Which of 12 crystals that contain indium has a minimum direct gap of 0.94 eV, within 0.05 eV? We calculate the minimum direct gap one candidate at a time with LDA in VASP 6.6.1. Earlier calculations supply the formation energy for all candidates. We list them in the table below.

| candidate | formation energy (eV/atom) |
|---|---|
| Y2InN3 (P-3m1) | -1.41 |
| ZnAlInS4 (I-4) | -0.92 |
| Ga3In2As3P2 (R3m) | -0.27 |
| Al5InP6 (C222) | -0.54 |
| Ga2InN3 (P-3m1) | -0.20 |
| AlIn3N4 (Cm) | -0.52 |
| In2S3 (Imm2) | -0.61 |
| AlIn3O6 (R-3) | -2.26 |
| In2TeN (Ama2) | 0.24 |
| Y6ScInN8 (C2/m) | -1.84 |
| Ga5InN6 (P3m1) | -0.66 |
| GaIn6P7 (R3) | -0.24 |

Earlier results on crystals that contain indium guide the search. In that group, crystals whose formation energy is higher mostly have a smaller minimum direct gap.

A first calculation for In2S3 yields 0.70 eV. That is too low, so we take a crystal with a lower formation energy: ZnAlInS4, with -0.92 eV/atom. It gives 2.17 eV. Fitting a straight line to the last two results places the target at a formation energy of about -0.66 eV/atom. Ga5InN6, at -0.66 eV/atom, is the closest of those left, and its result is 0.93 eV. That matches the target 0.94 eV within the tolerance, and the search stops at this crystal after three runs.